Calculations with r2SCAN in GPAW 26.7.0 were used to find which of 11 crystals of four elements has a mean nearest-neighbour distance of 2.85 Å, within 0.03 Å. We calculated one candidate at a time.

For all candidates, the mean atomic mass is known in advance, as listed below.

```
candidate	structure	mean atomic mass (u)
Ba2HfTiO6	Fm-3m	59.70
BaScGeF	P4/nmm	68.48
Tl2AgBiCl6	Fm-3m	93.83
AlGa4Sb2As3	Cm	77.42
Mg2AlAgSe4	I-42m	62.42
AuPdSnBi	P3m1	157.77
CsCdAs3O6	R3	51.46
Rb2NaCoF6	Fm-3m	36.68
YScAlN3	Imm2	33.81
Ge2SnS4O2	P1	47.13
Al2GaInSb4	P-42m	90.69
```

Among crystals of four elements, a higher mean atomic mass mostly goes with a larger mean nearest-neighbour distance, according to earlier results. We use this to guide the search.

We started with AlGa4Sb2As3, which gave 2.50 Å. The last result fell short of the target. We therefore moved to a higher mean atomic mass and calculated Tl2AgBiCl6 (93.83 u), obtaining 2.87 Å. It is therefore the crystal that was looked for. The search required two runs.